**A wanted volume per atom for Mn2CoNi (Pmmm) by adjusting the pressure**

Sought: the pressure that brings the volume per atom of Mn2CoNi (Pmmm) to 10.44 Å³, within 0.03 Å³. Each run uses PET-OMat-S in UPET 0.3.1. Only the settings 0, 4, 8 and 12 GPa are available for calculation, and no values in between can be run.

Starting at 0 GPa, the result is 10.62 Å³.

It is known that pressure lowers the volume per atom. Because the current value is too high, the next run used 8 GPa and obtained 10.28 Å³.

A linear estimate puts the target at roughly 4.2 GPa, so the next run is at 4 GPa, the closest setting. It gives 10.43 Å³.

Since the result is within the tolerance, the search ends.

The table below lists every run described above, in the order in which they were made.

| pressure (GPa) | volume per atom (Å³) |
|---|---|
| 0 | 10.62 |
| 8 | 10.28 |
| 4 | 10.43 |